Searching crystals of space group R3m for a wanted minimum optical phonon frequency

Which of these 9 crystals of space group R3m has a minimum optical phonon frequency of 62.36 cm⁻¹, within 1.00 cm⁻¹? I answered this with SevenNet-l3i5 calculations in SevenNet, one candidate after another.

From earlier calculations I already have the mean nearest-neighbour distance for every candidate, listed below.

```
candidate    mean nearest-neighbour distance (Å)
Ga2In2SbAs3                                 2.58
InCdSbSe                                    2.75
Zr2GaNi8Ag                                  2.53
MgHgTe2                                     2.84
ZnCdSe2                                     2.54
GaCdSbSe                                    2.60
CdPbTe2                                     2.94
GaBAs2                                      2.20
AlCdSbSe                                    2.59
```

I rely on a trend seen in earlier results for crystals of space group R3m: those with a larger mean nearest-neighbour distance mostly have a lower minimum optical phonon frequency.

For Ga2In2SbAs3, the first candidate, I get 29.88 cm⁻¹. Too low, so I move to a smaller mean nearest-neighbour distance and pick GaBAs2 (2.20 Å). The result is 79.53 cm⁻¹. To bring the value down I go to a larger mean nearest-neighbour distance: Zr2GaNi8Ag at 2.53 Å gives 47.15 cm⁻¹. I am closing this search without a match. From the results so far and the rule that guided the search, the crystal I am looking for should have a mean nearest-neighbour distance between 2.20 Å and 2.53 Å, but none of the untried candidates falls in that range. The closest result was that of Zr2GaNi8Ag, at 47.15 cm⁻¹.